For Sn2TeSe (R-3m), which pressure gives a lattice parameter c of 21.284 Å within 0.040 Å? Calculations with PBE in GPAW decide. Given: calculations can be carried out at 0, 1.5, 3 and 6 GPa and at no intermediate or further setting.

At 0 GPa, the first run gives 21.503 Å.

The value so far is too high. Since pressure usually shortens the lattice parameters, the next setting is 1.5 GPa, on the side this indicates. It gives 21.263 Å. The target is 21.284 Å, and this result is within the tolerance. Total: two runs.